**Looking through crystals that contain tin for the required band gap**

The task is to find, among 10 crystals that contain tin, a crystal whose band gap is 0.48 eV to within 0.03 eV. Each candidate is calculated separately using CP2K 2026.2 with rev-vdW-DF2. Before these calculations, the structures had been relaxed with r2SCAN+D3(BJ). The candidates are listed below with their known values of mean atomic mass.

```
candidate	structure	mean atomic mass (u)
Zr2HfSnS8	Cm	61
WSnS4	P-6m2	72
HfSn3S8	P-3m1	66
Sn2SeS3	P3m1	69
Zr2HfSnTe8	Cm	125
ZrSnSe3S	Pm	80
PtSnSe3S	Pm	97
HfSn2Se2S4	P3m1	78
ReSnTe2S2	Pmn2_1	104
ZrHfSn4Se4S8	Cm	73
```

Among crystals that contain tin, earlier results show that a higher mean atomic mass mostly goes with a smaller band gap. I let this guide which candidate to try.

The first calculation, for HfSn2Se2S4, gives 0.65 eV. Above target, so the next candidate is PtSnSe3S, with a higher mean atomic mass of 97 u. It gives 0.46 eV. This crystal meets the target of 0.48 eV, and I stopped the search here.